The question is which of 13 crystals that contain silicon reaches a mean nearest-neighbour distance of 2.5082 Å to within 0.0300 Å. Candidates are calculated one after another with LDA in VASP 6.6.1. For each candidate the mean atomic mass is known in advance. The table gives these values.

```
candidate,structure,mean atomic mass (u)
Sc3Fe2Si3,Cmcm,41
SiGe3O8,C2,31
ZrPtSi,Pnma,105
Pt7Si2Ge2,P3m1,142
Si3N4,I-43d,20
Mo3Si,Pm-3n,79
MoSiC2,P3m1,37
WSiC2,P3m1,59
NiPt2Si6,P-3m1,69
NbSi2,P6/mmm,50
Hf3Si2,P4/mbm,118
Si5Sn,Imm2,43
Si4GeCN8,R3m,22
```

For crystals that contain silicon, previous results show that the mean nearest-neighbour distance is mostly larger where the mean atomic mass is higher. The next candidate is chosen with this in mind.

The search starts with ZrPtSi, which gives 2.5518 Å.

Too high. Moving to a lower mean atomic mass, the search takes Mo3Si, whose mean atomic mass is 79 u, and obtains 2.4923 Å.

This is the crystal that was sought, and the search ends.